The target is a density of states near the Fermi level of 0.917 states/eV per atom, within 0.020 states/eV per atom, among 9 films with (010) faces that contain germanium. Calculations with LDA in GPAW were done for one candidate at a time. Values of the mean nearest-neighbour distance from earlier calculations are available for all the candidates and are listed in the table.

```
candidate        crystal structure                    film  mean nearest-neighbour distance (Å)
Ti2Si2GeC(010)                   –   8 Å, C at the surface                               2.3335
TiSiGe(010)                   Fdd2                  10.7 Å                               2.5466
NiPtGe2(010)                Pmc2_1                  17.8 Å                               2.3683
TiTaGe2(010)                  Amm2                   6.0 Å                               2.5793
TaSiGe(010)                   Fdd2                  10.9 Å                               2.5558
NiGe(010)                     Pnma                   5.1 Å                               2.2833
Ni2SiGe(010)                P2_1/m                   5.0 Å                               2.2410
HfTiGe2(010)                  Amm2                   5.6 Å                               2.6395
Ti2TaSi2Ge(010)                  –  8 Å, Ta at the surface                               2.5112
```

Earlier results for films with (010) faces that contain germanium show that those with a larger mean nearest-neighbour distance mostly have a higher density of states near the Fermi level, and this was used to guide the choice of candidates. For the first candidate, NiGe(010), the density of states near the Fermi level is 0.462 states/eV per atom. As this is too low, a crystal with a larger mean nearest-neighbour distance was needed, and TiTaGe2(010), at 2.5793 Å, gives 0.904 states/eV per atom. This is close enough to 0.917 states/eV per atom to meet the tolerance, so this crystal is the one that was wanted.